### Finding the strain along [100] under uniaxial stress at which SnPb2O3 (P2_1/m) reaches a target minimum direct gap

The question is at what strain along [100] under uniaxial stress the minimum direct gap of SnPb2O3 (P2_1/m) equals 2.61 eV, give or take 0.01 eV. Each run is an HSE06@PBE calculation in GPAW 26.7.0. The structures come from an earlier relaxation with rev-vdW-DF2. The available settings are -3.6, -2.4, -1.2 and 0 %, and no others.

The first run, at 0 %, gives 2.57 eV. We started at the end of the range, and the result came out too low. That leaves settings on one side only. Next is -1.2 %, which gives 2.61 eV. Close enough to the target of 2.61 eV. The search ends after two runs.